The aim was to find the pressure that brings the volume per atom of Zr2HfTaSi4 (Pmmm) to 17.47 Å³, within 0.03 Å³. The calculations used PBE in CP2K 2026.2. The calculations are limited to 0, 1.5, 3 and 4.5 GPa.

The initial run at 4.5 GPa resulted in 16.86 Å³. So far the result is too low. It is known that pressure lowers the volume per atom. The search therefore moves to 1.5 GPa. There the value is 17.25 Å³. Drawing a straight line through the last two results gives about -0.2 GPa for the target. The closest setting available, 0 GPa, gave 17.45 Å³. This lies within the tolerance of the target value. No further runs are needed.